**Finding the pressure that gives YHF (half-Heusler) a chosen volume per atom**

We want the volume per atom of YHF (half-Heusler) to come to 12.19 Å³, give or take 0.06 Å³, by changing the pressure. Each run is a calculation with r2SCAN in the unnamed plane-wave code. Only the following settings are available for runs: 0, 4, 8 and 12 GPa.

A first calculation at 0 GPa yields 13.07 Å³. At this stage the value is too high. Physics helps with the next step: pressure lowers the volume per atom. We therefore choose 8 GPa, which gives 12.17 Å³. That is within the tolerance, and the search is complete. An interpolation between the runs places the exact value of 12.19 Å³ at about 7.82 GPa.